## Selecting from crystals that contain bismuth by maximum zone-centre phonon frequency without LO shift

The aim was to find, among 11 crystals that contain bismuth, a crystal with a maximum zone-centre phonon frequency without LO shift of 96.99 cm⁻¹ within 8.00 cm⁻¹. Calculations used PET-OMAD-S in UPET 0.3.1, one candidate after another.

Below, the candidates are listed with their known mean atomic mass.

```json
[
  {"candidate": "LiPtRhBi (F-43m)", "mean atomic mass (u)": 128},
  {"candidate": "InBiS2 (P2_1/m)", "mean atomic mass (u)": 97},
  {"candidate": "Li3BiSe4 (Cmmm)", "mean atomic mass (u)": 68},
  {"candidate": "RhBi (NiAs type)", "mean atomic mass (u)": 156},
  {"candidate": "Y4GaPd4Bi (P4/m)", "mean atomic mass (u)": 106},
  {"candidate": "LaBi (rock salt)", "mean atomic mass (u)": 174},
  {"candidate": "K2Bi4S7 (C2/c)", "mean atomic mass (u)": 88},
  {"candidate": "TlBiTe2 (R-3m)", "mean atomic mass (u)": 167},
  {"candidate": "LuScPt2Bi2 (R3m)", "mean atomic mass (u)": 171},
  {"candidate": "GeBi2Te2S2 (Imm2)", "mean atomic mass (u)": 116},
  {"candidate": "Ca4Bi2O (I4/mmm)", "mean atomic mass (u)": 85}
]
```

Among crystals that contain bismuth, a higher mean atomic mass mostly goes with a lower maximum zone-centre phonon frequency without LO shift, according to earlier results. This trend guided the search.

For Li3BiSe4, the first candidate, the maximum zone-centre phonon frequency without LO shift is 313.94 cm⁻¹. The result exceeds the target. RhBi, with its higher mean atomic mass of 156 u, gives 205.98 cm⁻¹. To lower the result, we chose LaBi, whose mean atomic mass is higher (174 u). This gives 94.05 cm⁻¹. This crystal meets the target of 96.99 cm⁻¹, and the search ends.